**Searching crystals that contain iridium for a given density**

One of 10 crystals that contain iridium is to be found whose density is 9.34 g/cm³, to within 0.30 g/cm³. PET-OMAD-S calculations in UPET 0.3.1 treat one candidate at a time.

Known beforehand is the mean atomic mass of every candidate:

```
candidate  structure  mean atomic mass (u)
IrMo           P-3m1                 144.1
IrMoSiGe        Pmm2                  97.2
IrMo            R-3m                 144.1
Ta2Pd5Ir5       P2/c                 154.6
CuIr         WC type                 127.9
Al4RhIr3       Im-3m                  98.4
Al5Ir           Pmmm                  54.5
IrS2            Pa-3                  85.4
NbIr          P4/mmm                 142.6
Al6PtIr2        Pmmm                  82.4
```

Guide: among crystals that contain iridium, earlier results link a higher mean atomic mass with a higher density in most cases.

The first candidate is IrMo (R-3m). Its density comes out as 16.36 g/cm³. To lower the result, the next crystal has a lower mean atomic mass: IrS2, 85.4 u, giving 9.33 g/cm³. This matches the target of 9.34 g/cm³, so this crystal is the one sought. The search ends after two runs.